A target band gap among crystals that contain germanium

We look for a band gap of 2.55 eV, to within 0.08 eV, among 8 crystals that contain germanium, calculating the candidates one by one with LAK in VASP 6.6.1.

Earlier calculations provide the mean nearest-neighbour distance of every candidate. We collect them in the following table.

```
candidate  structure  mean nearest-neighbour distance (Å)
GeSb2S4        I-4m2                                2.741
SiGe2Pb        P-4m2                                2.555
ZnCu2GeS4      I-42m                                2.302
Si3Ge2C         P3m1                                2.171
ZnGeO3           R3c                                1.906
MgGeP2         I-42d                                2.404
MoSiGe          F222                                2.596
SiGe5           Imm2                                2.458
```

For crystals that contain germanium, earlier results suggest that the band gap is mostly smaller where the mean nearest-neighbour distance is larger. We let this guide the search.

1. The first candidate is SiGe2Pb, and its band gap comes out as 0.00 eV.
2. The value is too low. ZnGeO3 has a smaller mean nearest-neighbour distance, namely 1.906 Å, so it comes next, giving 2.53 eV.

The value agrees with the target within the tolerance, and the search is complete after two runs.